This part looks for the biaxial strain in the (0001) plane that gives CaLi4CdGe2 (R-3m) a strain normal to the plane of 2.67 %, within 0.20 %. All runs use SevenNet-0 in SevenNet. Calculations are only available at the following settings: -2, -1, +1 and +2 %.

The starting point is +2 %, with a result of -1.32 %. With the value too low at this point, the physics helps: a crystal that is stretched in a plane usually gets thinner across it. Following that, the next setting is +1 %, which gave -0.73 %. We are getting closer but have not reached the target yet, so we continue to -2 %, which gives 2.54 %. That is inside the tolerance for a target of 2.67 %, so we stop after three runs.